The maximum zone-centre phonon frequency without LO shift of GaAlN2 (P4/mmm) as a function of biaxial strain in the (001) plane

At which biaxial strain in the (001) plane does GaAlN2 (P4/mmm) reach a maximum zone-centre phonon frequency without LO shift of 649.25 cm⁻¹, within 2.00 cm⁻¹? We answer this with PBEsol calculations in VASP 6.6.1. The available settings are -1.6, -0.8, 0, +0.8 and +1.6 %, and runs are limited to these.

First, at +1.6 %: 659.94 cm⁻¹.

Since the opening run used a limiting setting and its value was too high, only one side is left to try. Running +0.8 % next gives 650.60 cm⁻¹. Since this falls within the tolerance, no further run is needed.